Among 10 crystals that contain bismuth, a crystal is sought whose mean nearest-neighbour distance lies within 0.030 Å of 2.845 Å. The mean nearest-neighbour distance is obtained candidate by candidate from PBE+D3(BJ) calculations in VASP. Each candidate's mean atomic mass, known beforehand, is given in the following table.

| candidate | structure | mean atomic mass (u) |
|---|---|---|
| NbBiC2 | R3m | 81.5 |
| AgBiH4O4 | P2/m | 38.5 |
| Mg2BiSbN4 | I-4m2 | 54.4 |
| GaBiCS | R3m | 80.7 |
| ScBiS2O | P4/nmm | 66.8 |
| Sc2Bi2Te3 | R-3m | 127.2 |
| BiPTe2Se | R3m | 114.8 |
| InBi2SbTe6 | Cm | 142.0 |
| Bi2Sb2Te5S | Pm | 133.2 |
| LaCuBi2Se5 | P3m1 | 112.8 |

For crystals that contain bismuth, a higher mean atomic mass has mostly been accompanied by a larger mean nearest-neighbour distance in earlier results. This relation is used to direct the search. The search started from NbBiC2, for which the calculated mean nearest-neighbour distance is 2.121 Å. The last result is too low, so a crystal with a higher mean atomic mass was taken next: Sc2Bi2Te3, with a mean atomic mass of 127.2 u. It gave 2.973 Å. A straight line through the last two results places the target at a mean atomic mass of about 120.3 u. Of the remaining candidates, BiPTe2Se comes nearest, at 114.8 u, and it gave 2.865 Å. The result matches the target of 2.845 Å, so this is the crystal that was looked for.